This section searches 9 films that contain silicon for one whose ionisation energy equals 6.5 eV, allowing a deviation of 0.1 eV. Each candidate is calculated separately in CP2K with PBE+D3. Prior to these calculations, the crystal structures were relaxed with PBEsol.

Earlier calculations provide the band gap for every candidate. These values are collected below.

| candidate | crystal structure | film | band gap (eV) |
|---|---|---|---|
| SnSiO4(110) | C222_1 | 5.1 Å | 2.64 |
| Si6Sb2N4O3(010) | – | 8 Å, Sb at the surface | 1.36 |
| SiO2(100) | I4_1/amd | 7.0 Å | 4.37 |
| SiGe2Sn(010) | Fmm2 | 9.9 Å, H-capped | 0.60 |
| Si2N2O(010) | – | 8 Å, N at the surface | 3.03 |
| SiGe3Sn2(11-20) | P3m1 | 8.4 Å, H-capped | 0.96 |
| MgSiN2(100) | Pna2_1 | 7.9 Å | 2.20 |
| Si2As2O(010) | Cmc2_1 | 12.6 Å | 0.54 |
| MgSiO3(001) | C2/c | 7.4 Å | 3.01 |

As earlier results for films that contain silicon show, those with a larger band gap mostly have a higher ionisation energy as well, and this relationship informs the order in which candidates are examined. The search begins with Si2As2O(010), for which the calculation gives 5.1 eV. This value is too low, so a crystal with a larger band gap is considered next: MgSiN2(100), whose band gap is 2.20 eV. It gives 4.9 eV. This departs from the rule of thumb: the result for MgSiN2(100) lies further from the target, so factors other than the band gap must also play a part. Since the result falls short of the target, the next candidate is chosen with a larger band gap. This is Si2N2O(010), with a band gap of 3.03 eV, and its calculation yields 6.6 eV. This crystal is therefore the one that was sought, and the search ends after three runs.